### The strain along [111] under uniaxial stress required for a target c-axis lattice thermal conductivity at 300 K in BeSe (zinc blende)

At which strain along [111] under uniaxial stress does BeSe (zinc blende) attain a c-axis lattice thermal conductivity at 300 K of 115.9 W/(m K), to within 0.7 W/(m K)? This was determined from PBEsol calculations performed with GPAW. Calculations are available only at the following settings: -1.5, -0.75, +0.75 and +1.5 %.

The first run, at -0.75 %, gives 114.3 W/(m K). This lies below the target. A second run at +1.5 %, needed to determine the direction of change, yields 102.1 W/(m K). Since the last step increased the deviation, we turned to the other side, at -1.5 %, which gives 116.3 W/(m K). The tolerance is thus satisfied, and the search terminates after three runs. By interpolation, the setting that would give exactly 115.9 W/(m K) is estimated at about -1.350 %.

All of the calculations discussed in this section are listed below in the order of execution.

| strain (%) | c-axis lattice thermal conductivity at 300 K (W/(m K)) |
|---|---|
| -0.75 | 114.3 |
| 1.5 | 102.1 |
| -1.5 | 116.3 |